Solution: choosing one of the mercury-doped crystals that contain sulfur by its gap between filled and empty levels

Question: which of these 11 mercury-doped crystals that contain sulfur reaches a gap between filled and empty levels of 1.45 eV, within 0.10 eV? I answer it by calculating candidates one by one with r2SCAN in the unnamed plane-wave code. From earlier calculations, the candidates have the following distances to the site's neighbours.

<table>
<tr><th>candidate</th><th>crystal structure</th><th>defect</th><th>mean distance to neighbours (Å)</th></tr>
<tr><td>Mg3Zn3SeS5</td><td>P3m1</td><td>Hg-doped, cell of 36 atoms</td><td>2.603</td></tr>
<tr><td>Zn4Cd2Te3S3</td><td>Cm</td><td>Hg-doped, cell of 36 atoms</td><td>2.671</td></tr>
<tr><td>CdS</td><td>wurtzite</td><td>Hg-doped, cell of 36 atoms</td><td>2.568</td></tr>
<tr><td>Na2H6SeSO10</td><td>P1</td><td>Hg-doped, cell of 40 atoms</td><td>2.670</td></tr>
<tr><td>AlAgS2</td><td>P3m1</td><td>Hg-doped, cell of 36 atoms</td><td>2.658</td></tr>
<tr><td>GaCdSbS</td><td>R3m</td><td>Hg-doped, cell of 28 atoms</td><td>2.701</td></tr>
<tr><td>CdAg2SnSeS3</td><td>Cm</td><td>Hg-doped, cell of 32 atoms</td><td>2.614</td></tr>
<tr><td>InAgS2</td><td>Fdd2</td><td>Hg-doped, −1% biaxial strain in the (110) plane, cell of 32 atoms</td><td>2.620</td></tr>
<tr><td>MgS</td><td>P6_3mc</td><td>Hg-doped, cell of 48 atoms</td><td>2.561</td></tr>
<tr><td>InS</td><td>Pnnm</td><td>Hg-doped, cell of 32 atoms</td><td>2.690</td></tr>
<tr><td>ZnS</td><td>P6_3mc</td><td>Hg-doped, cell of 48 atoms</td><td>2.508</td></tr>
</table>

I choose using a trend from earlier results for mercury-doped crystals that contain sulfur: where the distance to the site's neighbours is larger, the gap between filled and empty levels is mostly smaller.

For Hg-doped MgS, my first candidate, I obtain 3.29 eV. Too high. I move to a larger distance to the site's neighbours and choose Hg-doped AlAgS2 (2.658 Å), which gives 0.00 eV. A linear estimate from the last two results gives a distance to the site's neighbours of about 2.615 Å. The closest remaining candidate is Hg-doped CdAg2SnSeS3 (2.614 Å), which yields 0.00 eV. The result is below the target. Next I try Hg-doped CdS, whose distance to the site's neighbours is smaller (2.568 Å), and obtain 1.51 eV. With this I have found the crystal for the target of 1.45 eV after four runs.